Hf (hcp): finding the isotropic strain that gives the wanted volume per atom

The question is at which isotropic strain the volume per atom of Hf (hcp) reaches 21.8 Å³, within 0.1 Å³. I answered it with calculations using PBEsol in the unnamed code. Keep in mind that calculations could only be done for -1.98, 0, +0.74, +5.08 and +5.25 %.

The first run, at +5.25 %, gives 25.2 Å³. So far the result is too high, and a stretched lattice has more volume per atom. That points to +5.08 %, and running it gave 25.1 Å³. The last two results, joined by a straight line, hit the target at roughly −0.53 %. So next is 0 %, giving 21.6 Å³. Since 0 % and +5.08 % bracket the target, I tried +0.74 %, which lies between them, and got 22.1 Å³. Neither 0 % nor +0.74 % gets within tolerance, although 21.8 Å³ lies between their results and no setting sits between them. Best of the two is 0 % with 21.6 Å³. Linear interpolation suggests the target corresponds to about +0.30 %.